We now seek, among 12 crystals that contain phosphorus, a crystal with a mean nearest-neighbour distance of 2.3906 Å, allowing 0.0100 Å. The mean nearest-neighbour distance is obtained with PBEsol in GPAW for one candidate after another.

Before any calculation, we have the mean atomic mass of each candidate, as listed below.

| candidate | mean atomic mass (u) |
|---|---|
| CeFePO (P4/nmm) | 61 |
| FeNiP2Br2 (Pm) | 56 |
| Tl2CuAgSn4P8 (C2) | 81 |
| Au4Pb2SbAsP2 (Cm) | 146 |
| Al2AsP (Pmc2_1) | 40 |
| Al10Sb3As2P5 (Pm) | 47 |
| FeMoP (Pnma) | 61 |
| Tl2PBr (P4/mmm) | 130 |
| SrPd2AsP (Fmm2) | 81 |
| Ga2AsP (R3m) | 61 |
| W2Mo2BP (P2_1) | 100 |
| TiPO4 (Cmcm) | 24 |

In earlier results for crystals that contain phosphorus, the crystals whose mean atomic mass is higher mostly have a mean nearest-neighbour distance that is larger. This trend guides the choice.

For Tl2PBr, the first candidate, the calculation gives a mean nearest-neighbour distance of 3.1902 Å.

The result lies above the target. We therefore turn to a crystal with a lower mean atomic mass, namely Al10Sb3As2P5 (47 u), and obtain 2.4273 Å.

A linear estimate from the last two results places the target near a mean atomic mass of 43 u. The closest candidate left is Al2AsP, with 40 u. It yields 2.3927 Å.

With this, the crystal that matches the target of 2.3906 Å has been found.